We search 16 crystals that contain platinum for one with an elastic constant C44 of 50 GPa (to within 2 GPa), calculating candidates one by one with PBE+D3(BJ) in VASP 6.6.1. Earlier calculations provide the following volumes per atom for the candidates.

```
candidate  structure  volume per atom (Å³)
PtPb2         I4/mmm                  24.1
PtSe2      CdI2 type                  19.8
PtIrO4         P-3m1                  11.9
TiPtSe3S        P3m1                  20.2
Pt2SnS6        P-31m                  20.2
PtSnS4         P-3m1                  20.1
ZrPtS4          P3m1                  20.4
Pt3Te2        I4/mmm                  20.6
PtAs2           Pa-3                  17.9
PtSn2S6        P-3m1                  20.8
PtSnS4          P3m1                  20.5
PtAsBr          P3m1                  22.0
PtSeS          P-3m1                  18.4
PtS2          P6_3mc                  18.5
PtS2       CdI2 type                  17.3
PtPBr           P3m1                  21.0
```

Among crystals that contain platinum, a larger volume per atom has mostly gone with a lower elastic constant C44 in earlier results. We use this to pick candidates.

Starting with PtSnS4 (P3m1), we obtain an elastic constant C44 of 13 GPa.

Since the value falls short, we try PtS2 (CdI2 type), whose volume per atom is smaller at 17.3 Å³. It gives 49 GPa.

This crystal fits the search, and no further candidates need to be checked.